Screening crystals of space group P2/m that contain oxygen for a target maximum zone-centre phonon frequency without LO shift

I looked for a maximum zone-centre phonon frequency without LO shift of 549.4 cm⁻¹, within 10.0 cm⁻¹, among 14 crystals of space group P2/m that contain oxygen. Each candidate was calculated in turn, using PBEsol in VASP 6.6.1. Earlier calculations give the bulk modulus for each candidate:

\begin{tabular}{lr}
\hline
candidate & bulk modulus (GPa) \\
\hline
AlGaCu2O4 & 174.3 \\
Mg4ZnCdO6 & 159.4 \\
MgZn4CdO6 & 173.1 \\
Mg4GeSnO8 & 143.1 \\
LaScO3 & 125.5 \\
Hf2SiGeO8 & 240.9 \\
Mg4GaCuO6 & 145.8 \\
Si3GeO8 & 277.4 \\
Li2GaInO4 & 116.1 \\
Mg4TiSnO8 & 145.5 \\
Mg4ZrSnO8 & 141.1 \\
ScInCu2O4 & 139.5 \\
SiGeSn2O8 & 224.7 \\
ZrHf3O8 & 224.1 \\
\hline
\end{tabular}

The choice follows a trend seen for crystals of space group P2/m that contain oxygen: where the bulk modulus is higher, the maximum zone-centre phonon frequency without LO shift is mostly higher too. ScInCu2O4 came first, with a result of 671.3 cm⁻¹. The result was above the target. So I went to a lower bulk modulus and chose Li2GaInO4 (116.1 GPa). That gave 551.5 cm⁻¹. This one fits, so I stopped here.